Biaxial strain in the (0001) plane as a control on the mean nearest-neighbour distance of CaCd2As2 (P-3m1)

Calculations with PBE in VASP are used to determine the biaxial strain in the (0001) plane at which CaCd2As2 (P-3m1) has a mean nearest-neighbour distance of 2.7788 Å, to within 0.0040 Å. It should be kept in mind that the calculations were restricted to -1.5, 0, +1.5 and +3 %.

Starting at 0 %, the result is 2.8074 Å. The current value is too high, and the physics offers a clear guide here: stretching a crystal usually moves its atoms apart. Following this, the search turns to -1.5 %, where the value is 2.7809 Å. With the result now inside the tolerance, the search ends. It required two runs in all.